Screening crystals that contain niobium for a specified density of states near the Fermi level

The aim here is to identify, among 14 crystals that contain niobium, a crystal whose density of states near the Fermi level equals 0.39 states/eV per atom within 0.01 states/eV per atom. Candidates are calculated one after another with r2SCAN in VASP 6.6.1.

The table below gives the mean atomic mass of every candidate, which is known in advance.

| candidate | mean atomic mass (u) |
|---|---|
| HfTaNb2N4 (P4mm) | 75.2 |
| Sr2NbWO6 (P4/m) | 54.8 |
| TaNb3CN3 (Pmm2) | 64.2 |
| Zr2NbWC4 (C2/m) | 63.4 |
| Zr2HfNb2N5 (R3m) | 61.7 |
| NbAs (NiAs type) | 83.9 |
| Nb2AlCN2 (I4mm) | 42.1 |
| LaNbC2 (P4/mmm) | 64.0 |
| NbW7 (Cmmm) | 172.5 |
| Nb2Cr2CN (P4mm) | 52.6 |
| Sr2HfNbO6 (I4/m) | 54.3 |
| NbZnAu6 (P4/mmm) | 167.5 |
| TiNbAl6 (C2/m) | 37.8 |
| Nb3Co2Cu (P4/mmm) | 76.7 |

In earlier results for crystals that contain niobium, the mean atomic mass and the density of states near the Fermi level mostly rise together, those with a higher mean atomic mass having a higher density of states near the Fermi level. This serves as a guide to the choice. For TiNbAl6, the first candidate, the calculation yields 0.32 states/eV per atom. To raise the result, the search moves to a higher mean atomic mass, selecting Sr2HfNbO6 (54.3 u). The value obtained is 0.25 states/eV per atom. For Sr2HfNbO6, the value departs from the target rather than approaching it. This shows that the mean atomic mass is not all that matters, and further candidates are considered. Since the value falls short of the target, the next candidate should have a higher mean atomic mass. The choice falls on Nb3Co2Cu (76.7 u), which gives 0.94 states/eV per atom. A straight line through the last two results places the target at a mean atomic mass of about 58.8 u. Of the remaining candidates, Zr2HfNb2N5 comes closest, with 61.7 u, and gives 0.34 states/eV per atom. A linear estimate from the last two results suggests a mean atomic mass of roughly 63.0 u. Among the candidates left, Zr2NbWC4 (63.4 u) is nearest, and its calculation yields 0.32 states/eV per atom. With Zr2NbWC4, the result moves away from the target, in contrast to what the rule of thumb suggests. Since the mean atomic mass is clearly not decisive by itself, the search is continued. Since the value falls short of the target, the next candidate should have a higher mean atomic mass. The choice falls on HfTaNb2N4 (75.2 u), which gives 0.39 states/eV per atom. This crystal is therefore the one sought, and the search ends.